The search concerns NiRuGe2 (P2_1/m) and asks which biaxial strain in the (001) plane brings its mean nearest-neighbour distance to 2.406 Å, within 0.001 Å. The answer is obtained from PET-MAD-S 1.6 calculations in UPET. Calculations are available only at -2.4, -1.2, 0, +1.2 and +2.4 %.

Starting at 0 %, the calculation gives 2.399 Å. The value obtained so far is too low. Since stretching a crystal usually moves its atoms apart, the next setting is +2.4 %, which gives 2.413 Å. A straight line through the last two runs reaches the target at about +1.2 %. The nearest available setting lies at +1.2 %, where the result is 2.406 Å. With this result inside the tolerance, the search is complete after three runs.

A complete list of the runs, in the order in which they were made, is given in the table below.

```
strain (%)  mean nearest-neighbour distance (Å)
0                                         2.399
2.4                                       2.413
1.2                                       2.406
```